Tuning the Drude plasma energy of CuPt (R-3m) through the pressure

For CuPt (R-3m), where does the Drude plasma energy hit 7.26 eV, to within 0.02 eV, as we vary the pressure? We find out with PBEsol in the unnamed code. What we have to work with is a fixed set of settings, namely 0, 5, 10, 15 and 20 GPa.

The first run is at 15 GPa, and it comes out at 7.36 eV.

We're too high, and we need a second point to see the trend, so we run at 10 GPa. The result is 7.27 eV. That is within the tolerance of the target, so the search stops here.